**Search among crystals that contain sulfur for a given minimum direct gap**

The task is to find, among 11 crystals that contain sulfur, one whose minimum direct gap is 1.1 eV within 0.1 eV. Calculations use revPBE+D3(BJ) in GPAW 26.7.0, one crystal at a time. The geometries come from an earlier relaxation with PBE+D3(BJ). The table gives the known mean atomic mass for every candidate.

| candidate | structure | mean atomic mass (u) |
|---|---|---|
| Bi2Sb2Te2SeS3 | Cm | 109.2 |
| Sb4SeS5 | Cm | 72.6 |
| AlInS3 | Cm | 47.6 |
| GaInS2 | R3m | 62.2 |
| GaIn3Se3S | P3m1 | 85.4 |
| Sb2TeSeS | R3m | 96.4 |
| SnS2 | CdI2 type | 60.9 |
| InS | R3m | 73.4 |
| Sn2SeS3 | P3m1 | 68.8 |
| InS | P6_3/mmc | 73.4 |
| GeSnSe3S | Cm | 76.7 |

Earlier results for crystals that contain sulfur show that those with a higher mean atomic mass mostly have a smaller minimum direct gap. This guides the choice here. For SnS2, the first candidate, the result is 1.8 eV. Too high, so next is GaIn3Se3S, with its higher mean atomic mass (85.4 u). It comes out at 0.5 eV. The result falls short, so the search moves to a lower mean atomic mass: Sn2SeS3 (68.8 u) yields 1.1 eV. This is the crystal the search was for, and no further candidate is checked.